MgSe (zinc blende): finding the right biaxial strain in the (001) plane for a target mean nearest-neighbour distance

Here's the question. At what biaxial strain in the (001) plane does the mean nearest-neighbour distance of MgSe (zinc blende) reach 2.577 Å, within 0.001 Å? We answer it with PBEsol calculations in GPAW. We can't pick any setting we like. We can run at -3, -1.5, 0, +1.5 and +3 %, and only there.

Let's begin at 0 %. We get 2.570 Å. So far the value is too low. We know that stretching a crystal usually moves its atoms apart. So the next setting is +1.5 %. It gives 2.577 Å. Close enough to 2.577 Å. We can stop.